Determination of the strain along [11-20] under uniaxial stress required for a given density of W2TeSe3 (P3m1)

We determine the strain along [11-20] under uniaxial stress for which the density of W2TeSe3 (P3m1) comes to 9.442 g/cm³, within 0.009 g/cm³, by a sequence of calculations with rev-vdW-DF2 in VASP. At settings other than -3, -2, -1 and 0 %, no runs could be done.

The search begins at 0 %, where the result is 9.322 g/cm³. The current result is too low, and stretching a crystal usually lowers its density. This fixes the side on which the next setting is chosen. At −2 % the calculation gives 9.444 g/cm³.

Since this value satisfies the tolerance, the search terminates after two runs. A value of exactly 9.442 g/cm³ corresponds, by interpolation, to about −1.97 %.